**Screening crystals that contain lanthanum by elastic constant C11**

The question is which of 11 crystals that contain lanthanum has an elastic constant C11 of 107.43 GPa, within 8.00 GPa. We calculate the elastic constant C11 one candidate at a time with MACE-MPA-0 in MACE.

We already have the mean nearest-neighbour distance of every candidate from earlier calculations. The table sums it up.

```
candidate	mean nearest-neighbour distance (Å)
LaTe (rock salt)	3.2426
La3Ti2AlO9 (P4/mmm)	2.0920
Ba2LaVCu2O8 (P4/mmm)	2.1129
La4Zr2SiO12 (R-3)	2.0541
Li2LaAl3 (P6/mmm)	2.7953
LaAl2BO6 (R32)	1.7157
La2MgSiO6 (R-3)	1.9717
LaTaSi2O8 (I-4)	1.7578
La2CoNiSe6 (R-3)	2.5804
La2AlGaO6 (R-3)	2.0354
CaLaMg4 (F-43m)	3.2883
```

For crystals that contain lanthanum, earlier results point to a trend: as the mean nearest-neighbour distance goes up, the elastic constant C11 mostly goes down. So a larger mean nearest-neighbour distance suggests a lower elastic constant C11, and we pick accordingly.

For the first candidate, LaTaSi2O8, the elastic constant C11 is 309.02 GPa.

That is too high, so we move to a crystal with a larger mean nearest-neighbour distance: Li2LaAl3, at 2.7953 Å. It gives 101.83 GPa.

The search is done, since this crystal is the match. Total: two runs.